Using PBE in VASP, we determined the strain along [111] under uniaxial stress required for the volume per atom of VAg3 (Cu3Au type) to equal 17.582 Å³ within 0.007 Å³. Runs are available at -1, -0.5, 0, +0.5 and +1 % and at no other settings.

At +1 %, the initial run gave a value of 17.687 Å³.

The current result was too high, and given that stretching a crystal usually gives it more volume, the appropriate next setting was +0.5 %. This run returned 17.649 Å³.

From a linear estimate through the last two runs, the target should be reached at roughly −0.38 %. At −0.5 %, the closest accessible setting, the value was 17.577 Å³.

With this value inside the tolerance, the search was concluded.